**Search among silicon-doped crystals that contain oxygen by change in volume per atom**

Among 15 silicon-doped crystals that contain oxygen, the aim is a change in volume per atom of −2.9 % within 0.1 %. Candidates are calculated one after another with rigid-ion Morse in LAMMPS.

Listed below is the distance to the site's neighbours for each candidate, as found in earlier calculations.

| candidate | crystal structure | defect | mean distance to neighbours (Å) |
|---|---|---|---|
| Ca2SnO4 | Pbam | Si-doped, cell of 28 atoms | 1.909 |
| SrTiO3 | cubic perovskite | Si-doped, cell of 40 atoms | 1.874 |
| ZrGeO4 | I4_1/a | Si-doped, cell of 24 atoms | 1.649 |
| MgSnO3 | R-3 | Si-doped, cell of 40 atoms | 1.884 |
| Li2GeO3 | Cmc2_1 | Si-doped, cell of 36 atoms | 1.614 |
| GeSnO4 | Cmmm | Si-doped, cell of 24 atoms | 1.877 |
| GeO2 | P4_2/mnm | Si-doped, cell of 24 atoms | 1.851 |
| Mg2GeSnO6 | R3 | Si-doped, cell of 40 atoms | 1.856 |
| ZrTiO4 | I-4m2 | Si-doped, cell of 30 atoms | 1.888 |
| Mg3ZnGe2O8 | R-3m | Si-doped, cell of 28 atoms | 1.635 |
| Mg2GeO4 | spinel | Si-doped, cell of 56 atoms | 1.630 |
| Zn2GeSnO6 | R3 | Si-doped, cell of 40 atoms | 1.864 |
| MgZnGe2O6 | R3 | Si-doped, cell of 40 atoms | 1.843 |
| TiO2 | P4_2/mnm | Si-doped, cell of 24 atoms | 1.873 |
| SnO2 | P4_2/mnm | Si-doped, cell of 24 atoms | 1.894 |

Since earlier results for silicon-doped crystals that contain oxygen show a smaller change in volume per atom mostly where the distance to the site's neighbours is larger, the candidates are chosen with this in mind.

Starting with Si-doped MgZnGe2O6, the calculation gives −0.9 %. For Si-doped Ca2SnO4, chosen for its larger distance to the site's neighbours of 1.909 Å after a result that was too high, the calculation gives −2.9 %. The target of −2.9 % is met within the tolerance by this crystal, and no further candidates are needed.